### A screen of films that contain aluminium by electron affinity

Our aim was to find a candidate among 12 films that contain aluminium with an electron affinity within 0.1 eV of 4.3 eV. The calculations were done one crystal at a time in GPAW 26.7.0 with PBEsol.

Earlier calculations give us the band gap of each candidate, listed in the following table.

```
candidate	crystal structure	film	band gap (eV)
AlN(11-20)	wurtzite	6.2 Å	2.836
AlIn2N3(010)	Imm2	15.2 Å	0.594
TaAlO4(110)	I4_1md	6.9 Å	3.383
AlIn2As3(11-20)	P3m1	6.3 Å	0.380
AlInSbP(11-20)	R3m	6.4 Å	0.271
InAlN2(010)	Pmc2_1	5.8 Å	1.242
Al3Sb2P(100)	Imm2	10.5 Å	0.600
AlBP2(11-20)	P3m1	3.5 Å	1.126
AlGa4As5(010)	Cm	6.0 Å	0.180
Al3SbAs2(100)	Imm2	8.3 Å	0.972
Sc2Al3InN6(10-10)	P31m	4.9 Å	1.628
Al2SiO5(001)	Cmcm	4.5 Å	2.785
```

Previous results for films that contain aluminium suggest that the band gap and the electron affinity tend to move in opposite directions: a larger band gap mostly means a smaller electron affinity. We let this guide our choice.

For Al2SiO5(001), our first candidate, we get an electron affinity of 2.5 eV. The value is below the target, so we picked AlIn2As3(11-20), which has a smaller band gap (0.380 eV). Its result is 4.7 eV. Following a straight line through the last two points, the target should be at a band gap of roughly 0.817 eV. Al3SbAs2(100) (0.972 eV) is the closest remaining candidate, and it gives 4.3 eV. This meets the target: Al3SbAs2(100) gives 4.3 eV, which is close enough to 4.3 eV. We needed three runs in total.